ZrPtGe (half-Heusler): reaching a set phonon-limited electron mobility at 300 K in the strained plane by adjusting biaxial strain in the (001) plane

My target is a phonon-limited electron mobility at 300 K in the strained plane of 64.3 cm²/(V s) for ZrPtGe (half-Heusler), with a tolerance of 0.5 cm²/(V s). I vary the biaxial strain in the (001) plane and calculate each setting with r2SCAN in VASP 6.6.1. Mobilities combine HSE06 bands (VASP) with GGA electron–phonon couplings (Quantum ESPRESSO). I can only run calculations at the following settings: -4.5, -3, -1.5 and 0 %.

At 0 % I get 65.3 cm²/(V s).
Since the first value, taken at one end of the available settings, was too high, the remaining candidates all lie on a single side. Next comes -1.5 %, and it gives 62.8 cm²/(V s).
Neither -1.5 % nor 0 % gives a result within the tolerance, although they are neighbouring settings and the target of 64.3 cm²/(V s) lies between their results. The nearest I can get is 0 %, with 65.3 cm²/(V s). By a straight line between the two results, the target would be reached at about -0.6 %.